Target for Mg2GeO4 (P-3m1): a volume per atom of 11.37 Å³, within 0.01 Å³. I change the strain along [11-20] under uniaxial stress and calculate each setting with rigid-ion Morse in LAMMPS. For this, I am restricted to runs at -1.6, -0.8, 0, +0.8 and +1.6 %.

The first run, at 0 %, gives 11.40 Å³.
The current value is too high, and stretching a crystal usually gives it more volume. That points me to −1.6 %, which came out at 11.34 Å³.
Drawing a straight line through the last two points puts the target near −0.80 %. At −0.8 %, the nearest available, the result is 11.37 Å³.
This is within tolerance, so the search ends after three runs.